Using r2SCAN in Quantum ESPRESSO, we searched for the pressure at which TiSiO4 (F-43m) has an effective electron mass of 3.604 mₑ, within 0.020 mₑ. The structures used here had been relaxed with PBEsol. Only 0, 2, 4 and 6 GPa are available as settings for the runs.

We started at 4 GPa. This gives 3.485 mₑ. This is too low. To find the direction, we made a second run at 0 GPa, which gives 3.753 mₑ. A straight line through the last two runs points to about 2.2 GPa. The run at 2 GPa, the nearest setting, gives 3.613 mₑ. The result is close enough to 3.604 mₑ, so no further runs were needed.